At which strain along [111] under uniaxial stress does the uniaxial stress of Mg2Si (antifluorite) reach -2.402 GPa, within 0.200 GPa? Calculations with PET-OMat-S in UPET answer this. The choice is limited to -2.4, -1.2, +1.2 and +2.4 %, since these are the only settings at which runs can be made.

The result of the first run, at +1.2 %, is 1.261 GPa. It is known that more stretching needs more tensile stress. As the value obtained so far is too high, the search moves to -2.4 %, and the result there is -2.455 GPa. Since this falls within the tolerance, the search is complete after two runs. Interpolated between the runs, the setting that gives exactly -2.402 GPa is close to -2.35 %.